At which pressure does BaCaIN (Pmm2) reach a density of 4.539 g/cm³, within 0.020 g/cm³? I worked this out with PBEsol calculations in VASP. Only 0, 1, 2 and 4 GPa are available as settings for these runs.

The run at 0 GPa came first, with 4.072 g/cm³. With the current value too low, and given that pressure raises the density, the sensible next step was 2 GPa. It produced 4.319 g/cm³.

From a linear estimate through the last two runs, the target should be at about 3.8 GPa. At 4 GPa, the nearest available setting, the result was 4.536 g/cm³. This lands close enough to the target of 4.539 g/cm³, and the search ended after three runs.

All of the runs above are collected here in the order I ran them.

| pressure (GPa) | density (g/cm³) |
|---|---|
| 0 | 4.072 |
| 2 | 4.319 |
| 4 | 4.536 |